The mean nearest-neighbour distance of AlGaIn2As4 (Cm) depends on the share of As replaced by P, and PBEsol runs in the unnamed code are used to find where it reaches 2.452 Å, within 0.005 Å. Calculations can be performed at 0, 25, 75 and 100 % only.

The search starts at 75 %, where the result is 2.417 Å. With one result too low and no direction known, the next run goes to 25 %. It gives 2.453 Å. The result matches the target 2.452 Å within the tolerance, so no further runs are needed. Between the runs, interpolation gives about 26.4 % for exactly 2.452 Å.